This report follows a search among 16 crystals of space group P3m1. The target is an effective electron mass of 0.95 mₑ within 0.03 mₑ, and we calculate each candidate with r2SCAN in GPAW. The following table collects the minimum direct gap of the candidates from earlier calculations.

```
candidate   minimum direct gap (eV)
BePbS2                         1.29
LiInSe2                        0.54
YAlAs2                         1.76
Ga5InAs6                       0.47
Zn2TeSe                        1.05
TiSi2C3                        0.90
BeCd2SeS2                      1.42
HgPbS2                         1.16
NaAgBr2                        2.32
ZnCd2HgSe4                     0.59
YScO3                          4.52
YScGaN3                        2.24
Mg3Zn3Te5S                     1.89
ScIn2N3                        0.99
YAlO3                          3.80
CdPbSe2                        1.89
```

The choice follows a trend from earlier results for crystals of space group P3m1: where the minimum direct gap is larger, the effective electron mass is mostly larger. We start with Mg3Zn3Te5S, which gives 0.17 mₑ. The result is too low, so we move to a crystal with a larger minimum direct gap: YScO3, with 4.52 eV. It gives 0.96 mₑ. This crystal is the one the search looks for, so it ends here.